## A target formation energy among crystals that contain niobium

Among 13 crystals that contain niobium, one with a formation energy of -1.24 eV/atom, within 0.06 eV/atom, is wanted. Calculations with PBEsol in VASP treat one candidate at a time. For each candidate, the mean nearest-neighbour distance is already known from previous calculations. The table below shows these values.

```json
[
  {"candidate": "NbRuMo2", "structure": "P4/mmm", "mean nearest-neighbour distance (Å)": 2.711},
  {"candidate": "NbRuN", "structure": "P3m1", "mean nearest-neighbour distance (Å)": 2.094},
  {"candidate": "HfNbW2Mo2", "structure": "Imm2", "mean nearest-neighbour distance (Å)": 2.781},
  {"candidate": "Ta2NbRuO8", "structure": "Cmmm", "mean nearest-neighbour distance (Å)": 2.002},
  {"candidate": "Nb5N6", "structure": "P6_3/mcm", "mean nearest-neighbour distance (Å)": 2.138},
  {"candidate": "NbCu", "structure": "R-3m", "mean nearest-neighbour distance (Å)": 2.722},
  {"candidate": "NbWSi2Ge2", "structure": "Cm", "mean nearest-neighbour distance (Å)": 2.662},
  {"candidate": "TaNbVN3", "structure": "Amm2", "mean nearest-neighbour distance (Å)": 2.145},
  {"candidate": "Nb3V2N5", "structure": "I4/mmm", "mean nearest-neighbour distance (Å)": 2.102},
  {"candidate": "NbMoSi4", "structure": "Amm2", "mean nearest-neighbour distance (Å)": 2.589},
  {"candidate": "TiNb2N3", "structure": "P-3m1", "mean nearest-neighbour distance (Å)": 2.149},
  {"candidate": "Ti2Ta4NbVB8", "structure": "C2/m", "mean nearest-neighbour distance (Å)": 2.232},
  {"candidate": "NbTeO", "structure": "Pmn2_1", "mean nearest-neighbour distance (Å)": 2.288}
]
```

Among crystals that contain niobium, a larger mean nearest-neighbour distance has mostly gone with a higher formation energy in earlier results. The search uses this to choose among the candidates.

The search starts with HfNbW2Mo2. The result is -0.04 eV/atom. The value lies above the target. A smaller mean nearest-neighbour distance is called for, and NbTeO, at 2.288 Å, gives -1.33 eV/atom. Since the value is too low, the next candidate should have a larger mean nearest-neighbour distance. For NbMoSi4 (2.589 Å), the result is -0.36 eV/atom. The rule that guided the search, together with the results obtained, points to a mean nearest-neighbour distance between 2.288 Å and 2.589 Å. No candidate that remains untried has a mean nearest-neighbour distance in this range. The search therefore ends here without a result. Of the crystals computed, NbTeO came closest, with -1.33 eV/atom.